Required pressure for a target density in ZrH2 (I4/mmm)

We need the pressure that brings the density of ZrH2 (I4/mmm) to 6.35 g/cm³, within 0.03 g/cm³. Runs are made with PET-OMAD-S in UPET. We can run at 0, 5, 10 and 15 GPa and at no other setting.

Run 1 at 0 GPa gives 5.78 g/cm³. The last result was too low. The next step follows because pressure raises the density. It is 10 GPa, which gives 6.17 g/cm³. The last two points, joined by a straight line, hit the target near 14.6 GPa. Next run: 15 GPa. Result: 6.35 g/cm³. That meets the target of 6.35 g/cm³ within the tolerance. No further runs are needed.

Run log, in chronological order:

<table>
<tr><th>pressure (GPa)</th><th>density (g/cm³)</th></tr>
<tr><td>0</td><td>5.78</td></tr>
<tr><td>10</td><td>6.17</td></tr>
<tr><td>15</td><td>6.35</td></tr>
</table>